From 13 crystals that contain titanium, a crystal with a formation energy of -0.88 eV/atom, within 0.03 eV/atom, was sought. Each candidate was calculated individually with r2SCAN in GPAW 26.7.0.

Earlier calculations had given the volume per atom of every candidate. These values are collected in the following table.

```
candidate             volume per atom (Å³)
Ti3Nb3C4 (P-3m1)                     12.81
ZrTiSi4 (C2/m)                       15.55
ZrTiAl6 (I4mm)                       16.40
TiVSiGe (Pmmm)                       14.41
TiMoN (I-4m2)                        11.91
Zr2HfTiSi4 (Pmm2)                    17.27
TiMo (Cmme)                          16.25
TiVNiGe (Pmn2_1)                     13.69
Ti3PtSi4 (Pm)                        14.79
Ti2TaSiC2 (P-6m2)                    12.28
TiTaC (R3m)                          13.54
Ti2Ni (antifluorite)                 16.42
TiVSi2 (Immm)                        13.71
```

For crystals that contain titanium, previous results indicated that a larger volume per atom was mostly accompanied by a higher formation energy. This trend was used to choose the next candidate. The first candidate was TiMo, for which the formation energy came out as -0.01 eV/atom. As the last result was too high, the search moved to a smaller volume per atom and took TiMoN (11.91 Å³), giving -0.90 eV/atom. This crystal was therefore the one sought, and the search ended.